Question: which of 12 crystals that contain germanium has a minimum direct gap of 0.9 eV, within 0.2 eV? The minimum direct gap is calculated with PBEsol0 in PySCF, one candidate at a time. Relaxation of the structures was done earlier with PBE, not with the method used here.

Below, the mean atomic mass of each candidate, known in advance.

| candidate | structure | mean atomic mass (u) |
|---|---|---|
| TiGe | zinc blende | 60 |
| GeSiC2 | P6_3mc | 31 |
| GeTe | R3m | 100 |
| SiGe | Pmma | 50 |
| Ge2SeS | Pmm2 | 64 |
| Ge2Sn2Te3S | Cm | 100 |
| GeSnO3 | Amm2 | 48 |
| SiGe | zinc blende | 50 |
| HfGeO3 | Amm2 | 60 |
| CsGeI2Cl | Pmmm | 99 |
| SiGe3 | P3m1 | 61 |
| GeSiO3 | Amm2 | 30 |

Among crystals that contain germanium, those whose mean atomic mass is higher have mostly shown a smaller minimum direct gap in earlier results. The search uses this as a guide. First up is SiGe (zinc blende), at 2.9 eV. This is too high. The next candidate should have a higher mean atomic mass. Ge2SeS, at 64 u, gives 1.0 eV. This crystal is the one the search was looking for.